### Locating the strain along [1-100] under uniaxial stress at which Li2MnN2 (P-3m1) attains a given maximum zone-centre phonon frequency without LO shift

We sought the strain along [1-100] under uniaxial stress at which the maximum zone-centre phonon frequency without LO shift of Li2MnN2 (P-3m1) reaches 684.60 cm⁻¹ to within 0.80 cm⁻¹, using r2SCAN calculations in the unnamed code. Runs are available at -1.5, -0.75, 0, +0.75 and +1.5 % and at no other settings.

At 0 %, the initial run gave a value of 688.06 cm⁻¹. The result lies above the target. To establish the trend, a second point was calculated at −0.75 %, giving 692.39 cm⁻¹.

A linear estimate based on the last two runs places the target near +0.60 %. We therefore calculated at +0.75 %, the closest available setting, and obtained 684.15 cm⁻¹. With this value inside the tolerance, the search was concluded.